For VPt (Pmma), the pressure that gives a lattice parameter b of 2.6425 Å, within 0.0010 Å, is sought here with PBEsol in GPAW 26.7.0. Calculations can be carried out only at the following settings: 0, 2.5, 5 and 10 GPa.

At 2.5 GPa, the first run gives 2.6637 Å. Physically, pressure usually shortens the lattice parameters. The value so far being too high, the next run uses 5 GPa and produces 2.6564 Å. Drawing a straight line through the last two results points to about 9.8 GPa. At 10 GPa, the nearest setting available, the result is 2.6427 Å. The search is complete, since this value is within the tolerance.